Using SevenNet 0.13.0 with SevenNet-l3i5, several runs were made to find the share of Zn replaced by Cd at which MgZn2O3 (P3m1) has a mean nearest-neighbour distance of 2.064 Å, allowing a difference of 0.006 Å. Calculations can only be carried out at the following settings: 0, 25, 50, 75 and 100 %.

The search starts at 0 %, where the result is 1.997 Å.

Since the first result was too low and it came from the setting at the very end of the range, the search had to move in the only direction left. This led to 25 %, which gave 2.007 Å.

The change went the right way without reaching the target. Going further, to 50 %, gives 2.034 Å.

A straight line through the last two runs reaches the target at about 78 %. The nearest setting available is 75 %, which gives 2.064 Å.

This result is close enough to the target of 2.064 Å, and the search stops after four runs.